# Density across crystals of space group P3m1: a screening study

The question is which of 10 crystals of space group P3m1 has a density of 5.816 g/cm³, within 0.080 g/cm³. The density is calculated for one candidate at a time with Stillinger-Weber in LAMMPS 22 Jul 2025. For every candidate, the known mean atomic mass is given in the following table.

| candidate | mean atomic mass (u) |
|---|---|
| Cd3HgSe4 | 106.71 |
| CdHgSeS | 106.01 |
| Cd6SeS5 | 76.14 |
| Zn4Te3Se | 90.41 |
| ZnCd2Te2Se | 104.06 |
| Hg6SeS5 | 120.23 |
| Cd2Hg2SeS3 | 100.14 |
| Zn6SeS5 | 52.63 |
| Zn2Cd2Te3Se | 102.17 |
| Zn3Cd3SeS5 | 64.39 |

In earlier results for crystals of space group P3m1, the density is mostly higher where the mean atomic mass is higher. This is used to choose the next candidate.

For Zn4Te3Se, the first candidate, the density comes out as 5.577 g/cm³. Too low. Next comes Zn2Cd2Te3Se, whose mean atomic mass is higher, at 102.17 u, and its result is 5.760 g/cm³. That value lies close enough to 5.816 g/cm³, and this crystal ends the search after two runs.